Tuning the minimum direct gap of Li2TaNbO6 (R-3) by changing the pressure

We searched for the pressure at which Li2TaNbO6 (R-3) had a minimum direct gap of 4.961 eV, allowing a deviation of 0.006 eV. All runs used HSE06@PBE in GPAW 26.7.0. All structures had been relaxed with PBE before we ran the calculations described here. We could only run calculations at 0, 2, 4 and 8 GPa, so we limited the search to these settings.

As a starting point we chose 0 GPa. The result was 4.842 eV. We had started at one end of the range, and the result there was already too low. Because no setting lay further out on that side, the search could only continue in the other direction. The next run used 4 GPa and returned 4.902 eV.

A linear estimate from the last two runs put the target near 7.9 GPa. We used 8 GPa, the closest setting we could take, and obtained 4.960 eV. That was close enough, and the search ended here.